Biaxial strain in the (010) plane as a handle on the volume per atom of TiTaNb2C4 (P2/m)

Which biaxial strain in the (010) plane gives TiTaNb2C4 (P2/m) a volume per atom of 11.12 Å³, within 0.02 Å³? Calculations with PBE in GPAW 26.7.0 will tell us. Here the choice is fixed in advance: a run is possible at -0.8, 0, +0.8 and +1.6 % and at no other setting.

Our first run is at 0 %, and it returns 10.98 Å³. Here is the reasoning. The value is too low, and stretching a crystal usually gives it more volume. Following that, we pick +1.6 % and get 11.24 Å³. Drawing a straight line through these two points, the target falls at roughly +0.86 %. We go to +0.8 %, the closest setting we can use, and get 11.11 Å³. Close enough to 11.12 Å³, and the search ends after three runs.